The question is which pressure brings the density of Hg3SeS2 (P3m1) to 7.6 g/cm³, within 0.1 g/cm³. It is answered by PBE calculations carried out with VASP 6.6.1. Runs are available at 0, 2, 4 and 6 GPa and at no intermediate or further settings.

The run at 0 GPa is the first and gives 7.3 g/cm³.

Because pressure raises the density, a value that is too low indicates which side to search. The next setting was 2 GPa, and the result was 7.6 g/cm³.

Since this is close enough to 7.6 g/cm³, the search is complete.